This entry searches 11 crystals that contain oxygen for one with a band gap of 5.2 eV, within 0.2 eV. Each candidate is calculated in turn with WC in GPAW. Before these calculations, all structures had been relaxed with PBE. The table below gives the known mean atomic mass for each candidate.

| candidate | mean atomic mass (u) |
|---|---|
| ZrSiO4 (Pmc2_1) | 30.55 |
| WTeO6 (P4/mmm) | 50.93 |
| CaZn3O4 (Amm2) | 37.53 |
| YAlO3 (Imma) | 32.78 |
| HfSiO4 (F222) | 45.10 |
| Li2Si2O5 (Ccc2) | 16.67 |
| Li2NbBiO6 (R-3) | 41.18 |
| LaLuY2O6 (P3m1) | 58.77 |
| Sc2GaInO6 (P-3m1) | 37.04 |
| NaLiIr2O4 (P2/m) | 59.80 |
| MgHgO2 (P3m1) | 64.22 |

Among crystals that contain oxygen, a higher mean atomic mass has mostly gone with a smaller band gap in earlier results. That is a useful guide for picking the next candidate.

The first candidate is ZrSiO4, and its band gap comes out as 4.3 eV. That is too low, so the next candidate has a lower mean atomic mass: Li2Si2O5, with 16.67 u. It gives 5.3 eV. That is close enough to 5.2 eV, which makes this the crystal the search was after.